# Finding the biaxial strain in the plane normal to [111] that gives BN (zinc blende) a chosen volume per atom

For BN (zinc blende), the task is to find the biaxial strain in the plane normal to [111] at which the volume per atom equals 6.09 Å³ to within 0.02 Å³. The runs below are PBE calculations done in the unnamed code. Keep in mind that the settings are fixed in advance. Only -2.08, -1.67, -1.25, -0.42, 0, +0.83, +1.25, +1.67, +2.08 and +2.5 % can be used.

The first run, at +1.67 %, gives 6.14 Å³. We know that stretching a crystal usually gives it more volume. With the current value too high, this points to +1.25 % as the next setting, which gives 6.09 Å³. With this result close enough to 6.09 Å³, the search ends after two runs.